This search runs through 14 crystals that contain aluminium, one r2SCAN calculation in the unnamed plane-wave code at a time, until a minimum direct gap of 2.0 eV, within 0.1 eV, turns up.

We already know the mean atomic mass for all candidates. Here are the values.

<table>
<tr><th>candidate</th><th>mean atomic mass (u)</th></tr>
<tr><td>ScAl2InO6 (P-3m1)</td><td>30.97</td></tr>
<tr><td>LuScAl2O6 (I-42m)</td><td>36.99</td></tr>
<tr><td>YScAlN3 (Imm2)</td><td>33.81</td></tr>
<tr><td>LuYAl6O12 (P1)</td><td>30.89</td></tr>
<tr><td>ScAlSb2O6 (R3m)</td><td>41.15</td></tr>
<tr><td>Al2GaB2As5 (Imm2)</td><td>51.99</td></tr>
<tr><td>YAlO3 (cubic perovskite)</td><td>32.78</td></tr>
<tr><td>GaAlSb2 (R3m)</td><td>85.06</td></tr>
<tr><td>YSc3AlN5 (R3m)</td><td>32.08</td></tr>
<tr><td>AlGa5P6 (C222)</td><td>46.79</td></tr>
<tr><td>AlIn2N3 (P6_3mc)</td><td>49.77</td></tr>
<tr><td>GaAlSb2 (Pmn2_1)</td><td>85.06</td></tr>
<tr><td>MgAl2SnO6 (R32)</td><td>29.30</td></tr>
<tr><td>AlGa4P5 (Imm2)</td><td>46.07</td></tr>
</table>

For crystals that contain aluminium, earlier results link the two properties in opposite directions: where the mean atomic mass is higher, the minimum direct gap is mostly smaller. That pattern steers the search.

The search starts with ScAl2InO6. Its minimum direct gap is 3.8 eV. To bring the value down, we try Al2GaB2As5, with a mean atomic mass of 51.99 u, which is higher. It returns 0.7 eV. Drawing a straight line through the latest two points, we expect the target at a mean atomic mass of about 43.18 u. ScAlSb2O6, with 41.15 u, is the nearest choice and returns 3.8 eV. A linear estimate places the target at a mean atomic mass of about 47.44 u. The candidate nearest to that is AlGa5P6, at 46.79 u, and it gives 1.9 eV. This is the crystal the search is after, found after four runs.